At what biaxial strain in the (001) plane does the volume per atom of AlGa2P3 (I-4m2) reach 20.62 Å³, within 0.03 Å³? We answer this with MACE-MPA-0 calculations in MACE 0.3.16. The settings open to us are limited to -1.5, -0.75, 0, +0.75 and +1.5 %.

Starting at 0 %, we obtain 20.84 Å³. At this stage the value is too high. Given that stretching a crystal usually gives it more volume, the next setting is −0.75 %, at 20.69 Å³. The change was in the right direction but too small, so the next run is at −1.5 %, giving 20.54 Å³. No available setting hits 20.62 Å³ closely enough. It sits between the values for the neighbouring settings −1.5 % and −0.75 %, with −0.75 % the closer at 20.69 Å³. A linear estimate between the two reaches the target at about −1.10 %.